Question: which of 16 crystals of space group P-3m1 has a minimum direct gap of 1.124 eV, within 0.100 eV? The minimum direct gap is calculated for one candidate at a time with r2SCAN+rVV10 in the unnamed code.

Below are the candidates with their formation energy, obtained in earlier calculations.

```
candidate,formation energy (eV/atom)
NiPtO4,-0.66
YSc2N3,-2.15
Sc2Ge2Te5,-0.77
Ti3SnPb2O9,-2.53
TiSnS4,-1.07
ZrHf2Pb3O9,-2.76
GeBi4Te7,-0.22
Hf2SnSe6,-1.18
Ga2CCl2,-0.36
K2PtC2,-0.17
HgSnPb4S6,-0.59
Hf2TiSe6,-1.45
MgMn2O8,-1.51
Ba2Ti3PbO9,-3.19
Sr3Nb2CdO9,-2.96
Pt2SnS6,-0.54
```

Within crystals of space group P-3m1, the formation energy and the minimum direct gap have tended to move in opposite directions: those with a higher formation energy mostly have a smaller minimum direct gap. This informs the choice.

The first candidate is ZrHf2Pb3O9, and its minimum direct gap comes out as 2.872 eV.

Next, NiPtO4, picked for its higher formation energy of -0.66 eV/atom because the last value was too high. It returns 0.677 eV.

From the last two results, a linear estimate calls for a formation energy of roughly -1.09 eV/atom. Next is TiSnS4, with -1.07 eV/atom, returning 0.810 eV.

On a linear estimate, the target corresponds to a formation energy of about -2.04 eV/atom. Running YSc2N3, the closest remaining candidate at -2.15 eV/atom, gives 1.082 eV.

That matches the target of 1.124 eV, and the search ends after four runs.